Using UPET 0.3.1 with PET-MAD-S 1.6, we search for the pressure at which AgPtRu2 (P3m1) reaches a lattice parameter c of 27.4008 Å, within 0.0500 Å. Calculations are available only at the following settings: 0, 4, 8 and 12 GPa.

The search begins at 0 GPa, where the result is 27.5412 Å. The value so far is too high. Since pressure usually shortens the lattice parameters, the next setting should lie on the side this indicates, so we try 4 GPa. It gives 27.3114 Å. Neither 0 GPa nor 4 GPa reaches 27.4008 Å within the tolerance, although the target lies between their results and no setting lies between them. We therefore report 4 GPa, with 27.3114 Å, as the closest. Linear interpolation suggests the target would be met at about 2.4 GPa.